The aim is to find the pressure at which the density of Cd2PbTe2Se (Imm2) reaches 6.3 g/cm³, within 0.1 g/cm³. Calculations with LDA in SIESTA answer this. Only the settings 0, 2, 4 and 6 GPa were available for the runs.

The first run, at 0 GPa, gives 6.1 g/cm³. The result so far is too low. It is known that pressure raises the density. The next run therefore uses 4 GPa. It gives 6.6 g/cm³.

A straight line through the last two runs reaches the target at about 1.6 GPa. The nearest available setting is 2 GPa. It gives 6.3 g/cm³. This is close enough to the target value of 6.3 g/cm³. The search therefore ends.